This section determines the thickness of a film with (11-20) faces at which HfTiTaN3 (P3m1) attains a surface energy of 2.517 J/m², within 0.008 J/m², using PET-OMAD-S calculations carried out in UPET 0.3.1. Calculations are available at 4.6, 6.1, 7.7 and 9.2 Å and at no other settings.

We begin at 6.1 Å, where the calculation yields 2.639 J/m². Because one result cannot indicate the direction, and this one lies above the target, a second point at 7.7 Å is calculated. It comes out at 2.593 J/m². The last step went in the right direction but not far enough, so the next run goes further, to 9.2 Å. It gives 2.523 J/m². The target of 2.517 J/m² is thereby met within the tolerance, after three runs in all.

All runs described above are collected in the following table, in the order in which they were carried out.

| thickness (Å) | surface energy (J/m²) |
|---|---|
| 6.1 | 2.639 |
| 7.7 | 2.593 |
| 9.2 | 2.523 |